This entry determines, by calculations with r2SCAN in VASP, the pressure that brings the minimum direct gap of WSe2 (P6_3/mmc) to 1.656 eV within 0.009 eV. All structures used here had first been relaxed with rev-vdW-DF2. Runs can be performed only at 0, 2, 4 and 6 GPa.

At 6 GPa, the starting point, the result is 1.771 eV. At the extreme setting used first, the value was too high. This leaves only the settings on one side to be tried. The run at 2 GPa gives 1.675 eV.

Further along in the same direction, at 0 GPa, the result is 1.628 eV. No available setting meets the target. Settings 0 GPa and 2 GPa are adjacent and bracket 1.656 eV, yet both miss it by more than the tolerance. The nearer result, 1.675 eV, comes from 2 GPa, and a straight line between the two results crosses the target at roughly 1.2 GPa.

For reference, the runs are set out below in the order in which they were made.

```
pressure (GPa)	minimum direct gap (eV)
6	1.771
2	1.675
0	1.628
```